Search over pressure for a target minimum direct gap of Pb4SeS3 (R-3m)

The task was to determine at which pressure Pb4SeS3 (R-3m) has a minimum direct gap of 0.47 eV to within 0.02 eV. I answered it with MS2 runs in VASP. I took the structures from an earlier relaxation at the PBE level. Only the settings 0, 1.5, 3 and 6 GPa are open to me for calculations.

Starting point: 0 GPa, result 0.57 eV. Because the first result was too high at the extreme setting, only one side of the range is left to search. I took 1.5 GPa next and obtained 0.47 eV. The result lies within the tolerance of the target, so no further runs are needed.